# Strain along [001] under uniaxial stress as a handle on the transverse strain of Si (diamond)

At which strain along [001] under uniaxial stress does the transverse strain of Si (diamond) reach 0.29 %, to within 0.05 %? We answer this with r2SCAN calculations in VASP. Only the settings -2, -1, +1 and +2 % are available for runs.

Our first run is at +1 %. It yields -0.26 %. The current result is too low. We know that a crystal that is stretched in one direction usually shrinks across it, so we move to -1 %, and the value there is 0.27 %. This meets the target of 0.29 % within the tolerance, so no further runs are needed. In total the search took two runs.